### The maximum atomic spin moment of crystals of space group Im-3m that contain cobalt compared with a target value

Using PBEsol in GPAW, we calculate the maximum atomic spin moment of 11 crystals of space group Im-3m that contain cobalt one by one until one reaches 2.401 μB, within 0.080 μB. For each candidate, the volume per atom is already known from previous calculations:

| candidate | volume per atom (Å³) |
|---|---|
| Al5Co3 | 12.3 |
| Fe5Co3 | 11.1 |
| Ti3Co5 | 11.9 |
| Co3Cu5 | 11.1 |
| Ta4Co7Ge6 | 13.2 |
| Nb4Co7Ge6 | 13.2 |
| Al4Co3Ni | 11.5 |
| Ti4Al6Co7 | 12.9 |
| Fe7Co | 11.0 |
| Co7Ru | 11.2 |
| Ti3AlCo4 | 12.4 |

To choose among the candidates, we use what earlier results for crystals of space group Im-3m that contain cobalt show: a larger volume per atom mostly comes with a smaller maximum atomic spin moment.

1. The search starts with Ti3AlCo4, which gives 0.554 μB.
2. The result falls short, and the next choice is Fe7Co, whose volume per atom of 11.0 Å³ is smaller. It yields 2.367 μB.

This crystal meets the target of 2.401 μB, and the search stops after two runs.